# Determination of the share of S replaced by Se at which ZrTaW2S8 (Pmm2) attains a prescribed lattice parameter a

It is asked at which share of S replaced by Se the lattice parameter a of ZrTaW2S8 (Pmm2) reaches 3.2864 Å, within 0.0050 Å. The question is answered by calculations with r2SCAN+D3(BJ) in VASP 6.6.1. The settings open to calculation are restricted to 0, 12.5, 62.5, 75 and 100 %.

The starting point is 100 %, for which 3.4158 Å is found. The first run was made at the outermost setting available, and the value it gave lies above the target. Only settings on one side therefore remain, and the next run is made at 75 %, which gives 3.3813 Å. The target has been approached but not reached, and the next run is accordingly made further on, at 62.5 %. The result is 3.3658 Å. Although the value moved towards the target, it did not reach it. The setting is therefore taken further, to 12.5 %, which gives 3.2996 Å. A straight line drawn through the last two points meets the target at about 3 %. The next run is carried out at the nearest available setting, 0 %, with the result 3.2861 Å. The deviation from the target of 3.2864 Å is within the tolerance, so the search stops here, after five runs in all.